A chosen effective electron mass sought among crystals that contain magnesium

It was to be found which of 10 crystals that contain magnesium reaches an effective electron mass of 0.22 mₑ, within 0.01 mₑ. For this, the candidates were calculated one at a time with LDA, using SIESTA. All structures used here had first been relaxed with HSE06. From earlier calculations, the following values of band gap are available for the candidates:

```json
[
  {"candidate": "MgAlNO (Pmc2_1)", "band gap (eV)": 2.925},
  {"candidate": "CaMg2Se3 (P-3m1)", "band gap (eV)": 2.297},
  {"candidate": "CaMg2S3 (P-3m1)", "band gap (eV)": 2.617},
  {"candidate": "Mg2AlAgS4 (Aem2)", "band gap (eV)": 1.621},
  {"candidate": "KMg4As2P (P4/mmm)", "band gap (eV)": 1.233},
  {"candidate": "Mg2AlAgS4 (Ama2)", "band gap (eV)": 1.379},
  {"candidate": "MgZnSe2 (R3m)", "band gap (eV)": 1.577},
  {"candidate": "MgSnSbP (I2_12_12_1)", "band gap (eV)": 0.374},
  {"candidate": "Mg3Hg2Se5 (I-4m2)", "band gap (eV)": 0.647},
  {"candidate": "MgSnAsP (I2_12_12_1)", "band gap (eV)": 0.824}
]
```

The candidates were chosen with the help of earlier results for crystals that contain magnesium, in which a larger band gap mostly goes together with a larger effective electron mass.

1. The first candidate taken was MgZnSe2, and its effective electron mass came out as 0.12 mₑ.
2. To bring the result up, CaMg2Se3 was taken next, as its band gap of 2.297 eV is larger. It gave 0.36 mₑ.
3. A straight line through the last two results puts the target at a band gap of about 1.877 eV. Of the candidates left, Mg2AlAgS4 (Aem2) comes nearest (1.621 eV), and it gave 0.22 mₑ.

The tolerance is met, so this is the crystal that was being looked for.